The task is to find a crystal among 9 crystals that contain aluminium whose volume per atom is 23.286 Å³. A deviation of 0.500 Å³ is allowed. We calculate one candidate after another with PW91 in SIESTA.

The following table gives the known mean atomic mass of every candidate.

```
candidate    structure  mean atomic mass (u)
AlInAs2            R3m                    73
AlN        zinc blende                    20
TiAl4W            Amm2                    57
YAlIn2N4          Cmmm                    50
ScAlO3             R32                    24
TiAl            P4/mmm                    37
ScAl3O6             Cm                    22
Al2Mo           P4/mmm                    50
AlAgPt3O8          R3m                    65
```

Earlier data on crystals that contain aluminium help here. In these, the volume per atom is mostly larger where the mean atomic mass is higher. This tells us which candidate to try.

The first calculation is for ScAlO3. It gives 10.344 Å³. The last result is too low. We therefore try AlAgPt3O8, whose mean atomic mass of 65 u is higher. This gives 12.217 Å³. This is too low. So we pick a crystal with a higher mean atomic mass: AlInAs2, with 73 u. It gives 26.809 Å³. The search ends here without a match. Based on the results so far and the rule that guided the search, the wanted crystal should have a mean atomic mass between 65 u and 73 u. None of the untried candidates has a mean atomic mass in that range. The closest result was that of AlInAs2, with 26.809 Å³. The search took three runs in total.